For CdI2 (CdI2 type), we are looking for the biaxial strain in the plane normal to [001] that gives a pressure of -0.19 GPa within 0.06 GPa. Each run is a PBE+D3(BJ) calculation in the unnamed plane-wave code. For now, the set of settings we can run is limited to -3, -2.5, -2, -1.5, -1, -0.5, +0.5, +1, +2 and +3 %.

Starting from -1 %, we get 0.35 GPa.

Our current value is too high, and stretching a crystal lowers the pressure in it. That tells us which side to search, so the next setting was +2 %, giving -0.62 GPa.

A straight line through the last two runs reaches the target at about +0.67 %. The nearest setting we can use is +0.5 %, which gives -0.17 GPa.

This meets the target of -0.19 GPa within the tolerance, and the search is finished.